# Finding the pressure that gives Ag (R-3m) a target lattice parameter a

The goal is the pressure that brings the lattice parameter a of Ag (R-3m) to 2.853 Å, within 0.003 Å. We calculate with PBEsol in VASP 6.6.1. The data set contains runs at 0, 2, 4 and 8 GPa only.

A first run at 4 GPa returns 2.840 Å. The current value is too low, and pressure usually shortens the lattice parameters. The search therefore continues with 0 GPa, where it finds 2.870 Å. From a linear estimate through the last two points, the target lies near 2.3 GPa. We take 2 GPa, the nearest setting, and get 2.854 Å. The target, 2.853 Å, is reached within the tolerance, and the search stops.